I am looking for a crystal among 12 crystals that contain zirconium whose elastic constant C11 is 374.48 GPa, give or take 10.00 GPa. Each candidate is calculated separately with PET-MAD-S 1.6 in UPET 0.3.1. For each candidate, the mean nearest-neighbour distance is known from earlier calculations:

```
candidate    structure  mean nearest-neighbour distance (Å)
ZrAg5           P4/mmm                                2.907
Sr2ZrHfO6       P4/mmm                                2.232
Zr2ZnPd        Heusler                                2.884
ZrTa4C5           R-3m                                2.245
Zr2Zn           I4/mmm                                2.919
ZrN          NiAs type                                2.294
Zr10AlGaSi6      P-31m                                2.747
ZrMoSiC            R3m                                2.301
Zr3PtS8           R-3m                                2.487
ZrO2          P4_2/nmc                                2.071
ZrTaB2            R-3m                                2.350
Zr3Mo3Bi2          R32                                2.766
```

Earlier results for crystals that contain zirconium show that those with a larger mean nearest-neighbour distance mostly have a lower elastic constant C11. This relation guides the choice among the candidates.

Starting with ZrMoSiC, I obtain an elastic constant C11 of 291.88 GPa. The value lies below the target, which points to a smaller mean nearest-neighbour distance. The next candidate is Sr2ZrHfO6, with 2.232 Å, and it yields 287.69 GPa. This is against the rule of thumb: Sr2ZrHfO6 lies further from the target than before. Other factors besides mean nearest-neighbour distance play a part, so I keep searching. Since the result is below the target, I picked a crystal with a smaller mean nearest-neighbour distance: ZrO2, at 2.071 Å. It gives 372.11 GPa. This is the crystal I was looking for, so the search ends here.